Biaxial strain in the (100) plane as a means of setting the mean nearest-neighbour distance of Al2Ru (Fddd)

This study identifies, by calculation, the biaxial strain in the (100) plane required for the mean nearest-neighbour distance of Al2Ru (Fddd) to equal 2.550 Å within 0.002 Å. All runs use r2SCAN as implemented in the unnamed code. Runs are available exclusively at -1, -0.5, 0, +0.5 and +1 %, and no intermediate settings were examined.

A first run is performed at 0 % and gives 2.570 Å.

The present value is too high. Because stretching a crystal usually moves its atoms apart, the appropriate next setting is -1 %, and this yields 2.551 Å. As this matches 2.550 Å within the tolerance, the procedure is complete after two runs.